Target: a mean nearest-neighbour distance of 2.5145 Å for Li2VSe2 (Fmm2), within 0.0020 Å, reached by adjusting the biaxial strain in the (001) plane. Method: PET-OMat-S, in UPET 0.3.1. Within this protocol, a run can be made at each of -2, -1, 0, +1 and +2 %, and at no setting outside this list.

We begin at −2 %, which yields 2.5066 Å.

Because stretching a crystal usually moves its atoms apart, a result that is too low tells us which side to search next. The protocol takes −1 % and obtains 2.5147 Å. This value satisfies the tolerance, so the protocol stops at this point.